# Adjusting biaxial strain in the (0001) plane to reach a target minimum direct gap in In2SeS (P-3m1)

Calculations at the PBEsol+D3(BJ) level in SIESTA 5.4.2 are used here to find at which biaxial strain in the (0001) plane the minimum direct gap of In2SeS (P-3m1) equals 0.66 eV, within 0.01 eV. For now, the runs are limited to the settings -0.5, 0, +0.5 and +1 %.

Starting at 0 %, the calculation gives 0.58 eV.

That is too low, and one run does not show which way to go, so a second run follows at -0.5 %. It gives 0.66 eV.

This lies within the tolerance, so the search ends here.